Searching among crystals that contain lead for a crystal with a chosen maximum zone-centre phonon frequency without LO shift

The aim is to find which of 16 crystals that contain lead has a maximum zone-centre phonon frequency without LO shift of 465.5 cm⁻¹, within 30.0 cm⁻¹, calculating one candidate at a time with PBE in VASP.

Earlier calculations already provide mean nearest-neighbour distance for all candidates, summarised in this table.

```
candidate           structure  mean nearest-neighbour distance (Å)
CaPbF4                 P4/mmm                                2.455
InPb2BiO6               Fm-3m                                2.280
V2Pb2O7                 Fd-3m                                2.015
PbTe              zinc blende                                3.176
Ba2HfPbO6               Fm-3m                                2.274
TiPbSb2                   R3m                                2.751
Zn2Pb2TeSe3              Fmm2                                2.648
ScTaPb2O6              P4/mmm                                2.160
Mg2PbSe3                P-3m1                                2.827
Si14GePb                P-42m                                2.396
TlPbI3       cubic perovskite                                3.436
CdPbTeSe                 Pmm2                                2.829
PbO2                   rutile                                2.207
Cs2SnPbI6              P4/mmm                                3.424
Si2Pb                   I-4m2                                2.557
HfTiPb2O6                P4mm                                2.053
```

Guiding the choice is a rule from earlier results for crystals that contain lead: as mean nearest-neighbour distance rises, maximum zone-centre phonon frequency without LO shift mostly falls.

The search begins with Ba2HfPbO6, which gives 725.8 cm⁻¹.

Since the result is above the target, TiPbSb2 is chosen next for its larger mean nearest-neighbour distance of 2.751 Å. Its result is 254.4 cm⁻¹.

Next, Si2Pb is chosen, since its mean nearest-neighbour distance of 2.557 Å lies nearest to the 2.537 Å given by a straight line through the last two results. It gives 397.2 cm⁻¹.

Joining the last two results by a straight line gives a mean nearest-neighbour distance of about 2.464 Å. CaPbF4, with 2.455 Å, is nearest among those left and yields 351.8 cm⁻¹.

Against the rule of thumb, CaPbF4 lands further from the target, which shows that mean nearest-neighbour distance alone does not decide. The search continues. Since the result is too low, InPb2BiO6 is chosen next for its smaller mean nearest-neighbour distance of 2.280 Å, and it gives 687.5 cm⁻¹.

From the last two results, a straight line points to a mean nearest-neighbour distance of about 2.396 Å. Closest to that is Si14GePb, with 2.396 Å, which gives 476.3 cm⁻¹.

With this result the crystal that was looked for has been found.